## ZrHf3O8 (Amm2): shear strain between [010] and [100] needed for a given minimum direct gap

ZrHf3O8 (Amm2), minimum direct gap. Want 7.514 eV, within 0.020 eV. Will scan shear strain between [010] and [100]. GLLB-SC calculations in GPAW 26.7.0. Before these runs, all structures were relaxed with PBE. Settings are limited to 0, +1.12, +2.25 and +3.38 %. Other values cannot be run.

Started at 0 %. Result: 7.725 eV. The first run used the setting at one end of the range. Its value was too high. Only settings on one side are left, so +1.12 % is next. It gives 7.662 eV. A line through the last two points hits the target near +3.8 %. Closest option is +3.38 %. Got 7.440 eV. By a straight line through the last two points, the target lies at about +2.6 %. The run at +2.25 %, the closest setting available, gives 7.559 eV. None of the settings gives a result within the tolerance. The target, 7.514 eV, lies between the results of the neighbours +2.25 % and +3.38 %. +2.25 % is nearest, with 7.559 eV. A straight line between them gives about +2.7 % at the target.